**Finding a suitable longitudinal speed of sound among crystals of space group Pmmm that contain palladium**

I wanted to find out which of 13 crystals of space group Pmmm that contain palladium had a longitudinal speed of sound of 5.13 km/s, within 0.04 km/s. The candidates were calculated one at a time with PET-OMat-S in UPET 0.3.1.

For each candidate, the mean nearest-neighbour distance was known from earlier calculations. The values were as follows.

| candidate | mean nearest-neighbour distance (Å) |
|---|---|
| FeCoPdRh | 2.6392 |
| FeNiPdRh | 2.6162 |
| Ta2Ni5Pd5 | 2.6395 |
| FeCoNiPd | 2.5587 |
| MnCoPdPt | 2.6848 |
| MnCoNiPd | 2.5867 |
| FeCoCuPd | 2.5454 |
| CuPd3 | 2.6888 |
| MnNiPdPt | 2.6777 |
| CoNiPdPt | 2.6373 |
| Fe2PdRu | 2.5591 |
| MnFe3Pd2Pt2 | 2.6538 |
| Ti2V2PdSi3 | 2.5794 |

Since earlier results for crystals of space group Pmmm that contain palladium mostly paired a larger mean nearest-neighbour distance with a lower longitudinal speed of sound, this was used to decide which candidate to try.

The search began with Ta2Ni5Pd5. Its longitudinal speed of sound came out as 4.96 km/s.

This was too low, so a crystal with a smaller mean nearest-neighbour distance was chosen next: FeNiPdRh, whose mean nearest-neighbour distance was 2.6162 Å. It gave 5.15 km/s.

This identified the crystal that had been sought, so no more candidates were checked.